# A crystal with the wanted ionisation energy among films that contain beryllium

We go through 14 films that contain beryllium one at a time, computing the ionisation energy with HSE06@PBE in GPAW 26.7.0, until one lands within 0.100 eV of 4.759 eV. The structures come from an earlier relaxation with PBE, a different method from the one used here.

Below, the table gives each candidate with its band gap from earlier calculations.

\begin{tabular}{lrrr}
\hline
candidate & crystal structure & film & band gap (eV) \\
\hline
ZnBeTeS(11-20) & R3m & 3.9 Å & 4.06 \\
LiBeAs(100) & P4/nmm & 9.4 Å & 1.70 \\
BeTe(11-20) & wurtzite & 12.0 Å & 2.98 \\
ZnBe3O4(010) & Amm2 & 17.0 Å & 4.18 \\
MgBeO2(11-20) & P3m1 & 4.5 Å & 4.90 \\
BeCdHgTe3(11-20) & P3m1 & 8.9 Å & 1.87 \\
CaBe2CS(11-20) & P3m1 & 6.9 Å & 2.68 \\
ZnBeSe2(11-20) & P3m1 & 7.7 Å & 3.61 \\
LiBeP(100) & P4/nmm & 9.0 Å & 2.02 \\
ZnBeO2(11-20) & P3m1 & 8.9 Å & 4.19 \\
MgBe3O4(010) & Cm & 7.1 Å & 5.56 \\
Zn3Be3Se2S4(010) & Cm & 5.6 Å & 3.34 \\
Li3Be5Ag2As5(100) & – & 9 Å, Ag at the surface & 1.04 \\
MgBe2Pb2S5(100) & C2/m & 19.3 Å & 1.02 \\
\hline
\end{tabular}

Earlier results for films that contain beryllium show that those with a larger band gap mostly have a higher ionisation energy. This guides the choice of candidates. We start with ZnBe3O4(010) and get 7.906 eV. We need a lower value and turn to Li3Be5Ag2As5(100), with a smaller band gap of 1.04 eV. It returns 4.829 eV. Li3Be5Ag2As5(100) yields 4.829 eV, close enough to 4.759 eV. Done after two runs.